Among 9 crystals that contain oxygen, one was sought with a bulk modulus of 134 GPa, within 2 GPa. The SevenNet-0 calculations, run in SevenNet, took one candidate at a time.

Previous calculations supplied the starting point, namely the formation energy of each candidate, listed here.

```json
[
  {"candidate": "Mg4ScAlO7 (P6_3/mmc)", "formation energy (eV/atom)": -2.920},
  {"candidate": "ScInO3 (R32)", "formation energy (eV/atom)": -2.561},
  {"candidate": "YTaGe2O8 (I-4)", "formation energy (eV/atom)": -2.415},
  {"candidate": "Lu2AlGaO6 (C2/m)", "formation energy (eV/atom)": -2.972},
  {"candidate": "Ca2TiRuO6 (Fm-3m)", "formation energy (eV/atom)": -2.424},
  {"candidate": "InAg5AsO6 (P312)", "formation energy (eV/atom)": -0.674},
  {"candidate": "SrPbO3 (cubic perovskite)", "formation energy (eV/atom)": -1.642},
  {"candidate": "HfCdSi2O7 (C2)", "formation energy (eV/atom)": -2.759},
  {"candidate": "Na2NbSbO6 (R-3)", "formation energy (eV/atom)": -2.027}
]
```

Previous calculations on crystals that contain oxygen had shown a tendency for the bulk modulus to be lower when the formation energy was higher. That tendency guided which candidate came next. The search began with Lu2AlGaO6, which gave 165 GPa. The value was too high, pointing to a higher formation energy. The next candidate, YTaGe2O8 with −2.415 eV/atom, gave 194 GPa. The result for YTaGe2O8 moved away from the target, against the rule of thumb, so the formation energy was not all that counted. The search went on. With the result too high, the next pick was SrPbO3, whose formation energy was higher at −1.642 eV/atom. It gave 103 GPa. A linear estimate from the last two results pointed to a formation energy of roughly −1.905 eV/atom. The closest candidate left was Na2NbSbO6 (−2.027 eV/atom), which gave 133 GPa. The match was close enough to 134 GPa, and the search among the crystals ended with this one.